The aim was to find, among 8 crystals of four elements, a crystal with an effective electron mass of 0.690 mₑ within 0.030 mₑ. Calculations used PBE+D3(BJ) in the unnamed code, one candidate after another. For each candidate, the band gap is known from earlier calculations, as shown in the following table.

```
candidate    structure  band gap (eV)
LuTlAsCl           R3m            1.7
W2Mo2TeSe7        P3m1            0.5
BiSbSe2S           R3m            0.4
In4Te2SeS           Pm            0.3
BiSbN2F2          C2/c            1.8
LiH3Se3C        Pna2_1            1.9
TiSi4Sn3S16      I-4m2            0.5
GaB5P3N3          Amm2            0.5
```

We guided the choice by a trend seen in earlier results for crystals of four elements. Those with a larger band gap mostly show a larger effective electron mass.

The first calculation, for LiH3Se3C, gives 4.293 mₑ.

To lower the result, we chose In4Te2SeS, whose band gap is smaller (0.3 eV). This gives 0.083 mₑ.

To raise the result, we chose W2Mo2TeSe7, whose band gap is larger (0.5 eV). This gives 0.683 mₑ.

This is the crystal that was sought.